Screening crystals that contain silver by density

We looked for a crystal among 10 crystals that contain silver whose density is 5.0 g/cm³, within 0.2 g/cm³, calculating one candidate at a time using SevenNet-0 in SevenNet. For each candidate the mean atomic mass is already known. It is listed here.

```
candidate      structure  mean atomic mass (u)
YAg2AuCl6          Fm-3m                 71.43
AlAgO2          P6_3/mmc                 41.71
Co3Ag5Ru2          P-6m2                 91.83
YAg3               Fm-3m                103.13
CuAgHgSnTe4          I-4                125.14
CoAg                R-3m                 83.40
ZnAg2GeSe2S2        Fmm2                 71.98
Ag2CS3            Cmc2_1                 53.99
LiErAg2           P4/mmm                 97.48
GaAgSeS       I2_12_12_1                 72.16
```

Among crystals that contain silver, a higher mean atomic mass has mostly gone with a higher density in earlier results, and the search uses this.

The search begins with YAg2AuCl6, which gives 4.1 g/cm³.

Below the target, so the search turns to a higher mean atomic mass. For GaAgSeS, with a mean atomic mass of 72.16 u, the result is 5.0 g/cm³.

That settles it. This crystal is the one looked for, after two runs in total.